For W2MoSi6 (C222) we search for the biaxial strain in the (100) plane that gives a volume per atom of 13.19 Å³ within 0.05 Å³. Each run is an r2SCAN calculation in the unnamed plane-wave code. Only -2.4, -1.2, 0, +1.2 and +2.4 % are available as settings for a run.

We start at 0 % and get 13.33 Å³. The current result is too high. It helps to recall that stretching a crystal usually gives it more volume. Following that, we moved to -1.2 %, with a result of 13.08 Å³. Between the neighbouring settings -1.2 % and 0 % the result passes through 13.19 Å³, but neither run lands within the tolerance. The nearest is -1.2 % with 13.08 Å³. A straight line between the two results puts the crossing at about -0.7 %. No setting is found.